### Finding a target effective electron mass among crystals that contain indium

Which of 11 crystals that contain indium has an effective electron mass of 0.097 mₑ, within 0.010 mₑ? The effective electron mass is calculated for one candidate at a time with PBEsol in GPAW. All calculations start from structures that had been relaxed with r2SCAN.

Earlier calculations give the minimum direct gap of each candidate. They are listed below.

```
candidate   structure  minimum direct gap (eV)
GaInP2         Pmn2_1                     0.95
AlIn3P4            Pm                     1.06
AlGaIn6Se8       Amm2                     0.38
ScInN2           P3m1                     1.38
Li2In2SeS3         C2                     1.96
AlIn7P8         P-42m                     0.79
AlGaIn2O6          Cm                     1.89
YGa2InN4          I-4                     1.61
ZnGaInTe4         I-4                     0.94
ScInSiGeO7         P1                     3.23
LiInSe2        I4/mcm                     1.24
```

Earlier data on crystals that contain indium link the minimum direct gap to the effective electron mass. A larger minimum direct gap there mostly means a larger effective electron mass. This directs the search.

The first run is for AlGaIn2O6. Its effective electron mass is 0.222 mₑ.

Above the target. The search turns to LiInSe2, whose minimum direct gap is 1.24 eV, a smaller value. Its result is 0.183 mₑ.

Too high. AlIn7P8 is chosen next for its smaller minimum direct gap of 0.79 eV. The result is 0.066 mₑ.

A straight line through the last two results puts the target at a minimum direct gap of about 0.91 eV. Of the candidates left, ZnGaInTe4 comes nearest, with 0.94 eV. It gives 0.094 mₑ.

The crystal meets the target. No further candidates are needed.